For ZnCdTeSe (P3m1), I look for the strain along [1-100] under uniaxial stress at which the volume per atom comes to 27.55 Å³, within 0.03 Å³, using Stillinger-Weber in LAMMPS 22 Jul 2025. Keep in mind that the setup allows -4.5, -3, -1.5 and 0 % and nothing else.

The first run, at 0 %, gives 28.07 Å³.

The value so far is too high. Since stretching a crystal usually gives it more volume, I move to -3 %, which gives 27.71 Å³.

From the last two runs, a linear estimate gives about -4.3 %. The nearest available setting is -4.5 %, and there I get 27.55 Å³.

It falls within the tolerance, which ends the search after three runs.

For reference, this table collects every run from the text above, in the order in which I ran them.

\begin{tabular}{lr}
\hline
strain (\%) & volume per atom (Å³) \\
\hline
0 & 28.07 \\
-3 & 27.71 \\
-4.5 & 27.55 \\
\hline
\end{tabular}